Using WC in GPAW, we went through 10 crystals of three elements one candidate at a time, looking for one with a minimum direct gap of 2.20 eV, within 0.06 eV. The following table collects the formation energy for each candidate, as obtained in earlier calculations.

<table>
<tr><th>candidate</th><th>formation energy (eV/atom)</th></tr>
<tr><td>ZrCoAs (half-Heusler)</td><td>-0.94</td></tr>
<tr><td>SrTiO3 (cubic perovskite)</td><td>-3.24</td></tr>
<tr><td>AlAgS2 (R3m)</td><td>-0.72</td></tr>
<tr><td>SiPb2O4 (I4/mmm)</td><td>-1.69</td></tr>
<tr><td>MgZnO2 (R-3m)</td><td>-2.08</td></tr>
<tr><td>CaIn2Te4 (I-4)</td><td>-0.57</td></tr>
<tr><td>Mg3CdS4 (P3m1)</td><td>-1.24</td></tr>
<tr><td>YScO3 (P3m1)</td><td>-3.57</td></tr>
<tr><td>Al4AsP3 (Amm2)</td><td>-0.56</td></tr>
<tr><td>Cu2CN2 (I4/mmm)</td><td>0.40</td></tr>
</table>

We are guided by earlier results for crystals of three elements, in which a higher formation energy mostly came with a smaller minimum direct gap.

Calculating MgZnO2 first, we find a minimum direct gap of 2.91 eV.

Since the value is too high, the next candidate should have a higher formation energy. We chose ZrCoAs, with -0.94 eV/atom, and found 1.96 eV.

A linear estimate from the two latest results points to a formation energy around -1.23 eV/atom, and Mg3CdS4 (-1.24 eV/atom) is the nearest candidate still left. It gives 2.18 eV.

This is within the tolerance of the target value, so this crystal is the one we were looking for, found after three runs.